### Finding the strain along [100] under uniaxial stress at which TiVGe4 (F222) reaches a target volume per atom

The goal is a volume per atom of 15.78 Å³ for TiVGe4 (F222), within 0.02 Å³, by adjusting the strain along [100] under uniaxial stress. The runs below were done with PBE in CP2K 2026.2. Runs can be set up at -1.6, -0.8, 0, +0.8 and +1.6 %, but not at any setting other than these.

At 0 % the result is 15.70 Å³.

So far the result is too low, and because stretching a crystal usually gives it more volume, the search moves to +0.8 %. That run gives 15.78 Å³.

That counts as a match for the target, and the search is finished after two runs.